Task: find the biaxial strain in its plane at which the mean nearest-neighbour distance of HfSeS (single layer) reaches 2.607 Å, within 0.001 Å. Calculations with PET-OMat-S in UPET answer this. The available settings are limited to 0, +0.8, +1.6 and +2.4 %. No other values can be run.

The search begins at 0 %, with a result of 2.595 Å.

The value is too low. Since stretching a crystal usually moves its atoms apart, the next run uses +0.8 %, which gives 2.601 Å.

The last two runs, joined by a straight line, meet the target at roughly +1.60 %. The next run is at +1.6 %: 2.607 Å.

With this result inside the tolerance, the search ends. It took three runs.